**Which of the crystals of four elements has the wanted transverse speed of sound**

Among 10 crystals of four elements, we looked for one with a transverse speed of sound of 2.9 km/s, within 0.1 km/s. The transverse speed of sound was calculated with MACE-MPA-0 in MACE, candidate by candidate.

The table shows the volume per atom of the candidates, as found in earlier calculations.

| candidate | structure | volume per atom (Å³) |
|---|---|---|
| Co3NiPtRu5 | P4mm | 12.917 |
| Mg2ZnHg3O6 | C2/m | 14.102 |
| Ge2Sn2TeSe3 | Cm | 27.299 |
| Ta3Nb3V2N8 | P3m1 | 10.452 |
| Ba3HfPb2O9 | P4/mmm | 15.878 |
| MgHf4ZnO10 | Amm2 | 13.662 |
| CoNi2Ru2Si10 | R3m | 14.030 |
| Ta5NbAs2P4 | Cm | 16.142 |
| Fe4NiPtIr2 | C2/m | 13.121 |
| In2SiGeO7 | C2/m | 12.949 |

We relied on a trend seen in crystals of four elements. Where the volume per atom was larger, the transverse speed of sound was mostly lower. The next candidate was picked on that basis. Co3NiPtRu5 was calculated first. The transverse speed of sound was 3.3 km/s. Above the target. A crystal with a larger volume per atom was needed. We took Ba3HfPb2O9 (15.878 Å³), which gave 2.9 km/s. That result lay within the tolerance. This was the crystal looked for, found after two runs.